Finding the biaxial strain in the (0001) plane that gives NiO2 (P-3m1) a chosen in-plane stress

This search concerns NiO2 (P-3m1). We want its in-plane stress to come to -1.939 GPa, within 0.400 GPa, by choosing the biaxial strain in the (0001) plane. Each setting is calculated with PET-MAD-S 1.6+D3(BJ) in UPET 0.3.1. The runs are limited to -1, -0.5, +0.5 and +1 %.

We begin with -1 %. This gives -4.353 GPa.

The result so far is too low. We know that more stretching needs more tensile stress. So the next run uses -0.5 %. It gives -2.087 GPa.

The value lies within the tolerance. We stop after two runs.